## A survey of crystals that contain zirconium for a chosen band gap

We seek, among 11 crystals that contain zirconium, a crystal whose band gap equals 3.09 eV to within 0.20 eV, calculating the band gap of each candidate in turn with VASP using SCAN. All crystals were first relaxed at the r2SCAN level, and these structures were then used throughout.

The following table records the mean atomic mass, already known for every candidate.

```
candidate            mean atomic mass (u)
Zr2HfS6 (P-3m1)                        61
Cs2ZrCl6 (Fm-3m)                       63
BaNaZrBiO6 (P4/nmm)                    56
BaSrZrNbO6 (F-43m)                     51
ZrTiO4 (P2_1/m)                        34
Zr2HfMoC4 (Cm)                         63
Ca2ZrHfO6 (P4/mmm)                     45
Zr3Si6Ge3N16 (P1)                      32
ZrTa6C7 (C2/m)                         90
ZrTe (Pnma)                           109
Zr2HfTiO8 (I-4)                        45
```

Earlier results for crystals that contain zirconium show that those with a higher mean atomic mass mostly have a smaller band gap, and this trend guided the choice of candidates. BaSrZrNbO6 is taken as the first candidate and yields 0.00 eV. Since the target is undershot, the next candidate is Zr3Si6Ge3N16, whose mean atomic mass is lower at 32 u, and it returns 3.22 eV. This crystal is therefore the one that was sought, and the search ended there.